Out of 12 films that contain zinc, one with a work function of 5.064 eV is wanted, within 0.090 eV. The work function of each candidate is calculated separately, with PBEsol in VASP. From earlier calculations, the mean nearest-neighbour distance is already known for each candidate. The values are as follows.

```
candidate         crystal structure                    film  mean nearest-neighbour distance (Å)
ZnAg3(111)               Cu3Au type                   4.6 Å                               2.7594
LiZn2HgP2(110)                    –  8 Å, Hg at the surface                               2.4666
ZnIr2B2(101)                 I4/mmm                   5.8 Å                               2.1588
ZnCoTe2(10-10)                P-3m1                   7.3 Å                               2.5805
CaMnZn2(100)                 P4/nmm                   4.0 Å                               2.6703
ZnAlPd4(100)                 Pmn2_1                   4.1 Å                               2.5158
ZnSnSb2(001)                  P-4m2                  14.1 Å                               2.8696
K2Na3Zn5Sb5(100)                  –  11 Å, K at the surface                               2.8526
MgZnO2(010)                    Cmmm                  11.7 Å                               1.9161
ZnCu3(110)                     Pmmm                   4.2 Å                               2.4987
ZnCuPt2(110)                Heusler                   4.2 Å                               2.5975
LiZn(110)                 CsCl type                   4.3 Å                               2.6123
```

Earlier results for films that contain zinc show that those with a larger mean nearest-neighbour distance mostly have a smaller work function. This guides the choice of candidates.

Starting with LiZn(110), the calculated work function is 3.020 eV. Since the value is too low, the next choice is MgZnO2(010), with a smaller mean nearest-neighbour distance of 1.9161 Å. The result is 5.050 eV. MgZnO2(010) meets the target with 5.050 eV, after two runs.